Target: a formation energy of -0.4747 eV/atom within 0.0300 eV/atom, among 9 crystals that contain molybdenum. Each candidate is calculated in turn with rVV10 in the unnamed plane-wave code. For each candidate, the volume per atom from earlier calculations is as follows.

| candidate | structure | volume per atom (Å³) |
|---|---|---|
| WMoSe2S2 | P3m1 | 19.91 |
| WMoO6 | Pm | 12.86 |
| NbMoS4 | C2/m | 19.31 |
| WMoSe3S | P3m1 | 20.61 |
| TaMo4Se10 | P1 | 21.44 |
| TiMo2Sn2S10 | P-3m1 | 20.71 |
| Re2Mo2Te7Se | Pm | 26.02 |
| Mo4Te3Se3S2 | P3m1 | 22.39 |
| In8MoSe6S | P3m1 | 29.38 |

For crystals that contain molybdenum, earlier results link a larger volume per atom mostly to a higher formation energy. The search uses this to choose candidates.

For In8MoSe6S, the first candidate, the formation energy is -0.2561 eV/atom.

Too high. Next is Re2Mo2Te7Se, whose volume per atom is smaller at 26.02 Å³, giving -0.0478 eV/atom.

The result for Re2Mo2Te7Se moved away from the target, against the rule of thumb, so volume per atom is not all that counts. The search goes on. Since the value is too high, the search moves to a smaller volume per atom: TaMo4Se10 (21.44 Å³), giving -0.6206 eV/atom.

A straight line through the last two points calls for a volume per atom of about 22.61 Å³. Mo4Te3Se3S2, whose volume per atom is 22.39 Å³, comes nearest and gives -0.4872 eV/atom.

With the result inside the tolerance of the target, this crystal is the one sought. The search took four runs.